This entry seeks the biaxial strain in the (001) plane at which Co2NiRuSi8 (Pmmm) has a volume per atom of 13.49 Å³. A deviation of 0.01 Å³ is accepted. The runs use PET-OMat-S in UPET. Only the settings -0.75, 0, +0.75 and +1.5 % are available for runs.

Run one is at 0 %. It gives 13.58 Å³. The result up to now is too high. The relevant fact is that stretching a crystal usually gives it more volume. This points toward -0.75 %. At -0.75 % the value is 13.50 Å³. This value counts as a match for the target of 13.49 Å³. The search ends here.